Screening crystals of space group Cm for a given minimum direct gap

Which of 10 crystals of space group Cm has a minimum direct gap of 1.42 eV, within 0.03 eV? We answer this by calculating the minimum direct gap of one candidate after another with PBE in CP2K 2026.2. All structures used here were relaxed beforehand with rev-vdW-DF2.

For each candidate, the mean atomic mass is available in advance, as listed below.

```
candidate  mean atomic mass (u)
SrSn3O4                      63
ZnCdGe2O4                    48
GePb7O8                     103
WMoTe4                      132
GePb3O4                      95
CdGe2SnO4                    55
BaSn3O4                      70
Hf2Se3S                     104
Al2B4PN5                     17
Sn3PbO4                      78
```

For crystals of space group Cm, earlier results indicate that the minimum direct gap is mostly smaller where the mean atomic mass is higher. This trend guides the search.

1. The calculation begins with GePb7O8 and yields 1.13 eV.
2. Being below the target, the result calls for a lower mean atomic mass. The next candidate, Sn3PbO4 at 78 u, gives 1.44 eV.

This matches the target of 1.42 eV, so the search ends with this crystal.